**How to set the biaxial strain in the (0001) plane so that Sc2GaInSe6 (R3) reaches a chosen mean nearest-neighbour distance**

To find the biaxial strain in the (0001) plane that brings the mean nearest-neighbour distance of Sc2GaInSe6 (R3) to 2.663 Å (within 0.001 Å), I ran a series of SevenNet-0 calculations with SevenNet 0.13.0. You can't pick an arbitrary value here. Runs are possible only at 0, +1, +2 and +3 %.

The run at 0 % is the starting point, and it yields 2.653 Å. The value so far is too low. Since stretching a crystal usually moves its atoms apart, the next setting to try is +2 %, and that gives 2.670 Å.

Fitting a straight line to the last two runs suggests +1.2 %. The closest setting on offer is +1 %, and the result is 2.663 Å. That is within the tolerance, so the search stops here.